The aim is to find the biaxial strain in the (001) plane at which Cu (fcc) has a c-axis product of resistivity and mean free path of 6.63 ×10⁻¹⁶ Ω m² (within 0.01 ×10⁻¹⁶ Ω m²), using PBEsol calculations carried out with the unnamed code. At -1.6, -0.8, +0.8 and +1.6 %, and at no other setting, runs could be performed.

The first run, at +0.8 %, gives 6.58 ×10⁻¹⁶ Ω m². With the result too low and no direction yet known, a second calculation at +1.6 % gives 6.63 ×10⁻¹⁶ Ω m². With 6.63 ×10⁻¹⁶ Ω m² at +1.6 %, the target is met after two runs.